At which thickness of a film with (110) faces does the work function of Ti2Cd (I4/mmm) come to 3.879 eV, within 0.010 eV? Calculations with PBE, performed in VASP, are used to answer this. Only the following settings can be evaluated: 4.1, 6.1, 8.1 and 10.1 Å.

The starting point is 8.1 Å. The result there is 3.814 eV.

The value is too low, and one run alone does not indicate the direction of change. A second run at 4.1 Å gives 3.580 eV.

The last step went in the wrong direction, so the next run is made at 10.1 Å, on the other side. It gives 3.873 eV.

The result is close enough to the target, and the search stops after three runs.